Finding the biaxial strain in the (001) plane that gives Zr2SiGeO8 (I-4) the wanted density

Using PBEsol in VASP 6.6.1, I search for the biaxial strain in the (001) plane at which the density of Zr2SiGeO8 (I-4) equals 5.81 g/cm³, within 0.01 g/cm³. The settings at which I am able to carry out runs are -3, -2, -1 and 0 %.

A run at -1 % comes first, and it yields 5.69 g/cm³. My result is too low at this point. Since stretching a crystal usually lowers its density, the next setting should be -2 %. It gives 5.76 g/cm³. Fitting a straight line through the two latest runs, I estimate -2.7 %. At -3 %, the closest setting available, the value is 5.82 g/cm³. With this I have reached 5.81 g/cm³ within the tolerance, after three runs in all.

The table below lists all the runs I have just described, in the order in which I made them.

```
strain (%)  density (g/cm³)
-1                     5.69
-2                     5.76
-3                     5.82
```